Goal: among 11 crystals that contain tin, find one with an elastic constant C11 of 124 GPa, within 10 GPa. Elastic constant C11 is calculated one candidate at a time with MACE-MPA-0+D3(BJ) in MACE.

Mean nearest-neighbour distance of the candidates, from earlier calculations:

| candidate | mean nearest-neighbour distance (Å) |
|---|---|
| Ce2SnO6 (P-3m1) | 2.260 |
| Ba3SnO5 (I4/mcm) | 2.310 |
| Hf3SnO8 (P-43m) | 2.070 |
| Mg2TiSnO6 (R3) | 1.982 |
| Cd2SiSnO6 (R3) | 1.929 |
| SnS2 (P4_2/nmc) | 2.423 |
| SnSe2 (CdI2 type) | 2.722 |
| PtSnS4 (P3m1) | 2.481 |
| Si4SnC5 (P3m1) | 1.905 |
| Zn4SiGeSn2O12 (R3) | 1.913 |
| MgSn3O4 (P4mm) | 2.141 |

Among crystals that contain tin, earlier results link a larger mean nearest-neighbour distance to a lower elastic constant C11 in most cases. The search uses this to pick the next candidate. Run 1, Zn4SiGeSn2O12: 360 GPa. This is too high, so a crystal with a larger mean nearest-neighbour distance comes next: PtSnS4, whose mean nearest-neighbour distance is 2.481 Å. It gives 153 GPa. Result too high. Next candidate SnSe2, mean nearest-neighbour distance 2.722 Å, larger than before. Result 92 GPa. Search closed without a match. From the results so far and the selection rule, the wanted crystal should have a mean nearest-neighbour distance between 2.481 Å and 2.722 Å, but none of the untried candidates falls in that range. Closest result: 153 GPa for PtSnS4.